### Locating the biaxial strain in the (10-10) plane at which ScB2 (P6/mmm) reaches a target in-plane stress

Target: an in-plane stress of −8.79 GPa for ScB2 (P6/mmm), within 0.80 GPa. Variable: biaxial strain in the (10-10) plane. Method: PBEsol in the unnamed plane-wave code. Runs are available only at -1.6, -0.8, +0.8 and +1.6 %.

First run, at +0.8 %: 3.94 GPa. More stretching needs more tensile stress. With the value too high, the next run uses −0.8 % and gives −4.22 GPa. From a straight line through the two latest results, the target is expected near −1.70 %. At −1.6 %, the nearest setting available, the result is −8.73 GPa. The target is −8.79 GPa, and this result is within tolerance. The search ends after three runs.